This memo sets out a search among 12 crystals of space group Pmmm for a maximum atomic spin moment of 0.5 μB within 0.1 μB, calculating one candidate at a time with PBEsol in GPAW 26.7.0. Earlier calculations give the following values of mean nearest-neighbour distance for the candidates.

| candidate | mean nearest-neighbour distance (Å) |
|---|---|
| Al4CoNi2Ag | 2.493 |
| MnFe2Ni2Pt3 | 2.617 |
| Co3Pd | 2.429 |
| TiCoCu2 | 2.370 |
| CoAg3 | 2.720 |
| Co3Cu2Ru | 2.432 |
| LiLaVAs2 | 2.670 |
| HfTi2WO8 | 1.982 |
| FePd3 | 2.671 |
| Hf2TiNbO8 | 2.024 |
| FeCoCuPd | 2.525 |
| CdFeTeO | 2.544 |

Earlier results for crystals of space group Pmmm show that those with a larger mean nearest-neighbour distance mostly have a larger maximum atomic spin moment. This guides the choice of candidates.

The first calculation, for Hf2TiNbO8, yields 0.2 μB. This is below the target, so a crystal with a larger mean nearest-neighbour distance was chosen next: TiCoCu2, whose mean nearest-neighbour distance is 2.370 Å. It gives 0.5 μB. This crystal fits the target, and the search stops here.